Goal: find which of 11 crystals that contain gallium has an effective hole mass of 0.30 mₑ, within 0.06 mₑ. Candidates are calculated one at a time with GLLB-SC in GPAW 26.7.0. Before these calculations, all structures had been relaxed with r2SCAN.

Earlier calculations have already provided the band gap of every candidate:

```
candidate,structure,band gap (eV)
GaInCdSe4,I-4,2.23
GaAlAs2,R3m,1.55
AlGa5P6,C222,2.60
Ga4GeO8,C2/m,4.59
GaBN2,P3m1,4.55
AlGa3O6,R3,5.76
Ga2AsP,Cm,1.87
GaTlS2,I4/mcm,1.79
Ga3Os,P4_2/mnm,1.17
Ga3AlAs4,P3m1,1.20
GaAlSb2,R3m,0.65
```

For crystals that contain gallium, earlier results link a larger band gap mostly to a larger effective hole mass. The next candidate is chosen accordingly.

Run 1, AlGa3O6: 1.69 mₑ.

Too high. We move to a smaller band gap and take GaBN2 (4.55 eV), which gives 0.70 mₑ.

This is too high, so next is a crystal with a smaller band gap: GaInCdSe4, with 2.23 eV. It gives 0.35 mₑ.

The target of 0.30 mₑ is met, and the search ends with this crystal.